We have 13 crystals that contain cobalt. We want one with a net spin moment per atom of 1.27 μB, give or take 0.05 μB. Each candidate is calculated separately with r2SCAN+rVV10 in VASP. Before these calculations, the structures were relaxed. The method used for that step was PBEsol.

For each candidate, the density of states near the Fermi level has been calculated before. These values are collected below.

| candidate | DOS within 0.2 eV of the Fermi level (states/eV per atom) |
|---|---|
| CoCu6Pt (P-6m2) | 0.5 |
| FeCo2Ni4Pt (P-4m2) | 0.8 |
| CoAg (WC type) | 0.5 |
| Co5Si3Ge2 (P2/m) | 0.4 |
| GdCoNi4 (Cmmm) | 0.7 |
| CoNi2Pt (Pmmm) | 1.0 |
| Fe2CoPt5 (P4/mmm) | 0.5 |
| MnCoNi3Pd3 (P-4m2) | 0.6 |
| Co6Pd (C2/m) | 0.8 |
| Co3Cu5 (Im-3m) | 0.6 |
| Fe2Co2Ni3Pd (Pmm2) | 0.6 |
| CoAgPdSn (Pm) | 0.5 |
| Co2NiPt (P4/mmm) | 0.8 |

For crystals that contain cobalt, a higher density of states near the Fermi level mostly goes with a larger net spin moment per atom. Earlier results show this. It helps us pick the next candidate.

We start with Co3Cu5. The calculation gives 0.70 μB.

The value lies below the target. The next candidate should have a higher density of states near the Fermi level. FeCo2Ni4Pt has 0.8 states/eV per atom, and it gives 1.24 μB.

This is the crystal we were looking for. The search stops here.